The elastic constant C12 as a selection criterion for crystals of space group R-3m that contain oxygen

Out of 12 crystals of space group R-3m that contain oxygen we seek one whose elastic constant C12 is 72.9 GPa to within 5.0 GPa, computing the elastic constant C12 for one candidate at a time with MACE-MPA-0 in MACE 0.3.16. The table below summarises the formation energy for each candidate, taken from earlier calculations.

```
candidate,formation energy (eV/atom)
Sn2SeO3,-1.2657
Zr2HfNbO8,-3.2589
Mg2ScAl3O8,-3.1647
Tl2CdSe2O6,-1.0794
Na7AgO4,-0.9874
LiAg3O2,-0.5938
LaCdPO,-1.8839
Zn2Al3InO8,-2.4472
ZrTiO4,-3.1701
AlInCu2O4,-1.6441
ScIn3Cd2O8,-1.9366
MgPtO2,-1.6153
```

For crystals of space group R-3m that contain oxygen, earlier results suggest that the formation energy and the elastic constant C12 mostly move in opposite directions. Candidates with a higher formation energy are therefore expected to have a lower elastic constant C12.

1. We start with Zr2HfNbO8. Its elastic constant C12 comes out as 162.9 GPa.
2. The value is too high, so the search turns to a higher formation energy: Sn2SeO3, at -1.2657 eV/atom, gives 50.7 GPa.
3. From the last two points, a straight line suggests a formation energy of about -1.6601 eV/atom. Among those left, AlInCu2O4 is closest at -1.6441 eV/atom. Its result is 82.1 GPa.
4. A straight line through the last two results puts the target at a formation energy of about -1.5332 eV/atom. Of the remaining candidates, MgPtO2 comes nearest (-1.6153 eV/atom), and it gives 72.6 GPa.

The deviation is within the tolerance. The crystal sought has therefore been found after four runs.